Tuning the formation energy of Ta3Nb3AsP5 (Cm) through the share of Nb replaced by V

At which share of Nb replaced by V does the formation energy of Ta3Nb3AsP5 (Cm) reach -0.980 eV/atom, within 0.008 eV/atom? Calculations with PBEsol in GPAW should answer this. The choice is limited to 0, 33.3, 66.7 and 100 %. Settings in between can't be run.

The search begins at 0 %, with a result of -1.004 eV/atom. We started at the end of the range, and the result came out too low. That leaves settings on one side only. Next is 66.7 %, which gives -0.911 eV/atom.

Since the target falls between 0 % and 66.7 %, we try 33.3 %, in between, and get -0.962 eV/atom. No setting meets the target. 0 % and 33.3 % are neighbours, and -0.980 eV/atom lies between their results, but neither is within the tolerance. The closest is 33.3 %, at -0.962 eV/atom. A straight line between the two reaches -0.980 eV/atom at about 19 %.